This workflow looks for the share of O replaced by S that brings the lattice parameter b of WMoO4 (single layer) to 5.01 Å, allowing a deviation of 0.03 Å, and answers the question with PBEsol+U calculations in VASP 6.6.1. No runs can be made between the listed settings, which are 0, 25, 50, 75 and 100 %.

Starting at 50 %, the workflow obtains 5.10 Å. Because the result is too high and one run cannot tell which way to go, 100 % is tried as a second setting, giving 5.46 Å. Since the last change moved the value away from the target, the setting is taken to the other side, to 0 %. The result there is 4.88 Å. Following a straight line through the previous two runs, the target should lie near 22 %. The nearest setting that can be used is 25 %, and it yields 4.99 Å. The run at 25 % gives 4.99 Å, which meets the target of 5.01 Å. In total, four runs were needed.